Choosing the share of Pb replaced by Sn that gives PbSe (rock salt) a wanted lattice parameter a

The question here is at which share of Pb replaced by Sn the lattice parameter a of PbSe (rock salt) reaches 5.986 Å, within 0.008 Å, and we answer it with PBEsol calculations in VASP 6.6.1. Now, runs can be done at 0, 25, 50, 75 and 100 %, but not at any other setting.

Beginning at 0 %, the result is 6.106 Å. The first run lay at the limit of the available settings, and its value is too high. Of the settings left, 25 % is taken next. The result is 6.069 Å. The linear estimate from the last two runs is about 81 %. We take 75 %, as close as we can get, which gives 5.985 Å. That is close enough, and with three runs made the search is finished.